At which strain along [111] under uniaxial stress does the lattice thermal conductivity at 300 K of NaF (rock salt) reach 15.7 W/(m K), within 0.1 W/(m K)? Calculations with PBEsol in Quantum ESPRESSO answer this. Calculations are available only at -1, 0, +1 and +2 %.

Starting at 0 %, the value is 15.3 W/(m K). A second run is needed to find the direction, as the value is too low. At -1 % it gives 15.7 W/(m K). This is within the tolerance, so the search ends after two runs.